## Locating a desired electron affinity among films with (010) faces that contain oxygen

Among 16 films with (010) faces that contain oxygen, one with an electron affinity of 6.16 eV, within 0.20 eV, was sought by calculating candidates in sequence with GPAW and HSE06@PBE. All structures had first been relaxed using PBEsol. The table below lists the band gap of each candidate, taken from earlier calculations.

| candidate | crystal structure | film | band gap (eV) |
|---|---|---|---|
| BaSeO3(010) | P2_1/m | 5.6 Å | 5.82 |
| NaHO(010) | P2_1/m | 5.1 Å | 4.11 |
| TaInO4(010) | P2/c | 17.4 Å | 4.85 |
| Ge2N2O(010) | Cc | 8.1 Å | 3.13 |
| GeSnO4(010) | Cmmm | 6.6 Å | 2.85 |
| ZrHfSeO3(010) | – | 10 Å, Se at the surface | 3.09 |
| CdPbO2(010) | P2_1/m | 6.0 Å | 3.06 |
| Hf2In2O7(010) | C2/m | 4.5 Å | 4.12 |
| Al2SiGeO7(010) | Cm | 3.9 Å | 2.96 |
| GeTe2O6(010) | P2_1/c | 13.7 Å | 4.00 |
| SnSiO4(010) | Cmmm | 12.9 Å | 3.25 |
| Nb2O5(010) | Pmmn | 19.3 Å | 3.03 |
| AlAsN2O(010) | Cc | 5.8 Å | 3.21 |
| HfSnO4(010) | P2_1/c | 9.6 Å | 4.09 |
| Li2ZnGeO4(010) | C2/m | 5.8 Å | 4.46 |
| Li2TaNbO6(010) | Amm2 | 13.1 Å | 5.40 |

Earlier results show a tendency among films with (010) faces that contain oxygen: a larger band gap mostly goes with a smaller electron affinity. This served as a guide for the choice. I began with ZrHfSeO3(010), which gave 3.88 eV. With the result too low, a smaller band gap was called for, and GeSnO4(010) (2.85 eV) came next, giving 6.19 eV. This crystal is the one that was sought, and the search ended after two runs.